Biaxial strain in its plane needed for the target minimum direct gap of WS2 (single layer)

Using PBEsol in FLEUR, we search for the biaxial strain in its plane at which the minimum direct gap of WS2 (single layer) equals 1.742 eV within 0.010 eV. The crystal structures were relaxed beforehand with PBE. At present, runs can be done only at 0, +0.5, +1 and +2 %.

Run 1 at 0 % gives 1.804 eV. Since the first run, at an extreme setting, came out too high, settings on only one side are left. Next: +1 %, giving 1.674 eV.

A straight line through the last two results meets the target at about +0.48 %, so we run at the nearest available setting, +0.5 %, and get 1.737 eV. That lies within tolerance of the target of 1.742 eV. The search ends after three runs.